# Selection from crystals that contain potassium by maximum zone-centre phonon frequency without LO shift

A crystal with a maximum zone-centre phonon frequency without LO shift of 324.37 cm⁻¹, within 20.00 cm⁻¹, was sought among 12 crystals that contain potassium. The maximum zone-centre phonon frequency without LO shift was calculated for one candidate after another with PBEsol in VASP. The table below gives the volume per atom for each candidate, as obtained in earlier calculations.

```
candidate	volume per atom (Å³)
K2PtCl4 (P4/mmm)	28.52
KBr (P6_3/mmc)	43.73
K2SnI4BrCl (I4mm)	37.50
KYO2 (R-3m)	15.74
KLiO2 (P6_3/mmc)	13.20
K2PtCl6 (P4/mnc)	25.50
KTcS4 (I4_1/a)	27.32
K2TaNbO6 (P4mm)	12.74
KCNO (Pbcm)	15.96
KCd4P3 (R-3m)	23.78
K2TeCl6 (Fm-3m)	28.44
KCdF3 (cubic perovskite)	17.00
```

Earlier results for crystals that contain potassium show that those with a larger volume per atom mostly have a lower maximum zone-centre phonon frequency without LO shift, and this was used to guide the choice of candidates.

A value of 2219.91 cm⁻¹ was obtained for KCNO, the first candidate.

Too high a result was obtained, and the next candidate, KBr, was picked for its larger volume per atom of 43.73 Å³. Its result is 126.68 cm⁻¹.

From a straight line through the last two results, a volume per atom of about 41.11 Å³ would be needed. K2SnI4BrCl, with 37.50 Å³, is the closest of those left and gave 268.04 cm⁻¹.

Too low a result was obtained, and the next candidate, K2TeCl6, was picked for its smaller volume per atom of 28.44 Å³. Its result is 294.36 cm⁻¹.

By a linear estimate through the last two results, the target lies at a volume per atom of about 18.11 Å³. Among the remaining candidates, KCdF3 is closest, at 17.00 Å³, and gave 437.48 cm⁻¹.

The last two results, joined by a straight line, reach the target at a volume per atom of about 26.04 Å³. The candidate nearest to this, K2PtCl6 (25.50 Å³), gave 342.61 cm⁻¹.

This agrees with the target of 324.37 cm⁻¹ within the tolerance, and the search was concluded with this crystal. In total, six runs were made.